Target: a volume per atom of 18.3 Å³ ± 0.1 Å³ for CsCdF3 (cubic perovskite). The setting varied is biaxial strain in the (001) plane, and each run is an rSCAN calculation in GPAW 26.7.0. The available settings are limited to -1, 0, +1 and +2 %.

The search begins at 0 %, which yields 17.8 Å³.

It is known that stretching a crystal usually gives it more volume. As the value at this point was too low, +2 % was chosen next and returned 18.3 Å³. The value is accepted, being within the tolerance, and the search ends.